The task is to find the share of F replaced by Cl that gives CaF2 (Pnma) a formation energy of -2.8464 eV/atom, to within 0.0400 eV/atom. The formation energy is calculated with PBEsol in VASP 6.6.1. Calculations can be run only at the settings 0, 12.5, 62.5, 75 and 100 %.

We begin at 12.5 %. The result is -3.6804 eV/atom. This is too low. One run does not show which way to go, so a second run follows at 75 %. It gives -2.7723 eV/atom. The target lies between the results at 12.5 % and 75 %. The next run is therefore at 62.5 %, between the two, and gives -2.9501 eV/atom. The settings 62.5 % and 75 % are neighbours in the list of those available. The target of -2.8464 eV/atom lies between their results. Neither result falls within the tolerance. The closer of the two is 75 %, with -2.7723 eV/atom. A straight line between the two results reaches the target at about 70 %.